Finding the pressure that gives BaPbPI (Pmm2) the wanted volume per atom

The aim is to locate the pressure for which BaPbPI (Pmm2) has a volume per atom of 44.96 Å³, accurate to 0.20 Å³, and GPAW 26.7.0 calculations at the PBE level serve this purpose. Because runs can be performed only at 0, 0.5, 1, 1.5 and 2 GPa, the discussion that follows is confined to these settings.

The search begins at 0 GPa, where the result is 48.93 Å³. The result so far was too high, and since pressure lowers the volume per atom, the next run used 1 GPa, which gave 46.10 Å³. Linear estimation from the two most recent results places the target near 1.40 GPa. The closest setting on offer is 1.5 GPa, where the result is 45.00 Å³. This value is within the tolerance of the target, so no further runs were needed, and the search was complete after three runs.